To find which of 13 sulfur vacancies has a defect formation energy of 1.740 eV within 0.090 eV, I calculated the defect formation energy for one candidate at a time with PBE+D3(BJ) in GPAW 26.7.0.

The maximum shift of a host atom of every candidate is available from previous calculations, listed below.

```
candidate  crystal structure                                                                 defect  max. shift of a host atom (Å)
TaWSe2S2                P3m1                              S vacancy (next to 3 W), cell of 23 atoms                          0.043
PtSnS4                  P2/m                    S vacancy (next to 1 Pt and 2 Sn), cell of 23 atoms                          0.736
WMo3Se2S6               P3m1                              S vacancy (site 3 of 6), cell of 35 atoms                          0.034
NbW2MoS8                P3m1                              S vacancy (site 8 of 8), cell of 35 atoms                          0.093
HfTiSn2S8               P3m1                              S vacancy (site 2 of 8), cell of 35 atoms                          0.715
Nb2SeS3                 P3m1                              S vacancy (site 2 of 3), cell of 23 atoms                          0.316
Al4TeSe2S               P3m1                                            S vacancy, cell of 31 atoms                          0.225
TaW3SeS7                P3m1                              S vacancy (site 5 of 7), cell of 35 atoms                          0.035
WMoS4                  P-3m1                              S vacancy (site 3 of 4), cell of 47 atoms                          0.041
TaMoS4                 P-3m1                              S vacancy (site 1 of 4), cell of 35 atoms                          0.371
BiSCl                   Pnma                                            S vacancy, cell of 23 atoms                          0.493
Mo2Se3S                P-3m1                                            S vacancy, cell of 35 atoms                          0.117
MoS2                P6_3/mmc  S vacancy, +2.4% biaxial strain in the (0001) plane, cell of 23 atoms                          0.051
```

A rule of thumb from earlier work on sulfur vacancies: where the maximum shift of a host atom is larger, the defect formation energy is mostly lower. This guides the choice here.

Starting with the S vacancy in Mo2Se3S, the result is 3.502 eV. To bring the value down, the next candidate needs a larger maximum shift of a host atom. That is the S vacancy in HfTiSn2S8, with 0.715 Å, which gives 1.793 eV. The answer is the S vacancy in HfTiSn2S8, with 1.793 eV, found after two runs.